For MgZnCd2Te4 (Pm), we look for the pressure that gives a lattice parameter a of 7.5496 Å, to within 0.0200 Å. Each run is a PBEsol calculation in VASP. Only the settings 0, 1.5, 3, 4.5 and 6 GPa are open to calculation, and no values in between can be tried.

Starting at 0 GPa, we find 7.7961 Å. So far the value is too high. Physics gives a clear hint here: pressure usually shortens the lattice parameters. Following that hint, we move to 1.5 GPa and obtain 7.7071 Å. The last two points, joined by a straight line, reach the target at about 4.2 GPa. At 4.5 GPa, the nearest setting, the result is 7.5552 Å. The search is finished, since this value is close enough to 7.5496 Å. It took three runs.